Screening crystals of space group I4mm that contain copper by longitudinal speed of sound

Which of 13 crystals of space group I4mm that contain copper reaches a longitudinal speed of sound of 5.77 km/s, within 0.10 km/s? We answer by computing candidates in turn with MACE-MPA-0 in MACE 0.3.16.

Earlier calculations give the mean nearest-neighbour distance of each candidate, as listed below.

```
candidate,mean nearest-neighbour distance (Å)
TiTaCu2Ag,2.71
TiAlCu,2.61
CoNiCu,2.47
KLi2CuO2,2.02
CoCuRu,2.52
TiCu2AgMo,2.71
Al3CuRu,2.57
Cu2AuPdSn2,2.69
NiCuRu,2.54
InCu2Au2Sb,2.73
CoCuPt,2.58
Cu2AgAuSn2,2.73
AlCoCu,2.45
```

The choice of candidates follows a trend in earlier results for crystals of space group I4mm that contain copper. There, a larger mean nearest-neighbour distance mostly comes with a lower longitudinal speed of sound.

The search begins with Cu2AgAuSn2. Its longitudinal speed of sound is 3.11 km/s. The result is too low. We therefore pick a crystal with a smaller mean nearest-neighbour distance: AlCoCu, at 2.45 Å. It gives 5.81 km/s. The search is complete after two runs, as this crystal meets the target within the tolerance.